For TlPbI3 (cubic perovskite), find the pressure at which the volume per atom comes to 38.97 Å³ within 0.50 Å³. Each run is a calculation with MS2 in GPAW. Only the following settings are available: 0, 2, 4 and 6 GPa.

The first run, at 0 GPa, gives 48.48 Å³. Known from physics: pressure lowers the volume per atom. With the current value too high, the search moves to 4 GPa and obtains 41.40 Å³. A straight line through the last two runs reaches the target at about 5.4 GPa. The nearest available setting is 6 GPa, which gives 39.29 Å³. That result is close enough to the target of 38.97 Å³, and the search stops after three runs.

Each run mentioned above appears in the following table, in the order it was made.

| pressure (GPa) | volume per atom (Å³) |
|---|---|
| 0 | 48.48 |
| 4 | 41.40 |
| 6 | 39.29 |